### Search over share of Ni replaced by Pt for a set volume per atom in ScNi5 (P6/mmm)

For ScNi5 (P6/mmm), the question is which share of Ni replaced by Pt gives a volume per atom of 15.31 Å³, to within 0.30 Å³. It is answered with r2SCAN calculations in VASP. No settings other than 0, 20, 60, 80 and 100 % are available for calculation.

Starting at 0 % gives 12.51 Å³. The search began at one end of the range, where the value came out too low. Moving to the only side left, 60 % gives 15.41 Å³. The result is close enough to the target, and no further runs are needed. By interpolation between the runs, the setting for exactly 15.31 Å³ is about 57.9 %.